**A search among crystals of space group P6_3/mmc that contain carbon for a chosen volume per atom**

Among 14 crystals of space group P6_3/mmc that contain carbon, we look for a volume per atom of 15.6 Å³, within 0.2 Å³. Calculations with PET-MAD-S 1.6 in UPET test the candidates one after another.

Each candidate comes with a known mean atomic mass:

| candidate | mean atomic mass (u) |
|---|---|
| HfNb2C | 94.08 |
| GaMo2C | 68.41 |
| InC | 63.42 |
| C | 12.01 |
| LaAl3C3 | 36.56 |
| Ta2InC | 122.18 |
| Hf2CS | 100.26 |
| Ti4SiC3 | 31.95 |
| Zr2RuC | 73.88 |
| Nb3C2 | 60.55 |
| Ta2GaC | 110.91 |
| Ta2CS | 101.49 |
| Ti2Al3C4 | 24.97 |
| Nb2AlC | 56.20 |

Earlier results for crystals of space group P6_3/mmc that contain carbon show a trend. Those with a higher mean atomic mass mostly have a larger volume per atom. This guides the choice.

For Nb2AlC, the first candidate, the calculation gives 14.5 Å³.

Below target, so the search turns to a higher mean atomic mass. GaMo2C has 68.41 u and gives 13.3 Å³.

The result for GaMo2C moved away from the target. The rule of thumb failed here. Mean atomic mass is not all that counts. The search goes on. To raise the result, I turned to HfNb2C, which has a higher mean atomic mass of 94.08 u. Its result is 16.1 Å³.

Above target, so the search turns to a lower mean atomic mass. Zr2RuC has 73.88 u and gives 15.7 Å³.

The result matches 15.6 Å³ within the tolerance. The search among the crystals stops here.